## Hunting for a particular ionisation energy among films with (11-20) faces

Here the search runs over 11 films with (11-20) faces: the aim is an ionisation energy of 6.8 eV, within 0.1 eV, and each candidate is calculated on its own with HSE06@PBE in GPAW. Before any of these values were calculated, the structures were relaxed using PBE. Here are the candidates alongside their band gap, as found in earlier calculations.

| candidate | crystal structure | film | band gap (eV) |
|---|---|---|---|
| SrMoGeO6(11-20) | P312 | 10.3 Å | 4.129 |
| GaAlAs2(11-20) | R3m | 6.1 Å | 0.931 |
| NaSbSeS(11-20) | R3m | 4.1 Å | 2.539 |
| Zn3Se2S(11-20) | P3m1 | 6.0 Å | 3.052 |
| SrPbF4(11-20) | R-3m | 8.4 Å | 6.257 |
| Al4Ga6Sb5As5(11-20) | – | 9 Å, As at the surface | 1.179 |
| CdTe(11-20) | wurtzite | 9.3 Å | 2.211 |
| Mg2ZnCdO4(11-20) | P3m1 | 5.1 Å | 3.092 |
| Li4CdP2(11-20) | R-3m | 8.7 Å | 1.635 |
| MgCdTe2(11-20) | R3m | 9.3 Å | 2.522 |
| SiSnC2(11-20) | R3m | 10.0 Å | 1.077 |

Looking at earlier results for films with (11-20) faces, a larger band gap generally comes with a higher ionisation energy. This trend, limited to films with (11-20) faces, shapes the search.

Beginning with NaSbSeS(11-20), we obtain an ionisation energy of 5.2 eV. The result falls short, pointing to a crystal with a larger band gap. We take SrMoGeO6(11-20), at 4.129 eV, and obtain 8.4 eV. A straight line through the last two results puts the target at a band gap of about 3.334 eV. The nearest of the remaining candidates is Mg2ZnCdO4(11-20), at 3.092 eV, and it gives 6.8 eV. That settles it: this is the crystal that meets the target of 6.8 eV.